Which biaxial strain in the (001) plane yields a volume per atom of 22.52 Å³ (within 0.04 Å³) for MgZnCd2S4 (Pm)? We answer with PBEsol calculations in the unnamed code. Only -1.2, 0, +1.2 and +2.4 % are available as settings for the runs.

A first run at 0 % returns 22.74 Å³.

We know that stretching a crystal usually gives it more volume. With the current value too high, this points to -1.2 %, which yields 22.49 Å³.

The result meets the target 22.52 Å³ within the tolerance, and we stop here after two runs.

Interpolating between the runs, exactly 22.52 Å³ would occur at about -1.06 %.